10 crystals that contain zinc are candidates. Goal: formation energy −0.3207 eV/atom within 0.0500 eV/atom. The formation energy of each is computed in turn with PBE in SIESTA 5.4.2. Volume per atom from earlier calculations, by candidate:

| candidate | structure | volume per atom (Å³) |
|---|---|---|
| Zn2AsBr | R-3m | 20.679 |
| ZnCO3 | R-3c | 9.727 |
| SrZn2Ga2 | Imm2 | 20.970 |
| Zn2SeS | Cm | 21.741 |
| ZnPbAsP | R3m | 26.871 |
| MgZn5Hg2Te8 | P3m1 | 32.584 |
| ZnCd4Te3S2 | R3m | 30.918 |
| ZnO | wurtzite | 12.297 |
| ZnCoO2 | P3m1 | 12.116 |
| Zn4GeO5 | R3m | 13.047 |

The choice relies on earlier results for crystals that contain zinc: where the volume per atom is larger, the formation energy is mostly higher.

1. First candidate: ZnPbAsP. Its formation energy is 0.0802 eV/atom.
2. Too high. Next is SrZn2Ga2, with the smaller volume per atom of 20.970 Å³, giving −0.3505 eV/atom.

This crystal satisfies the search for −0.3207 eV/atom. Total: two runs.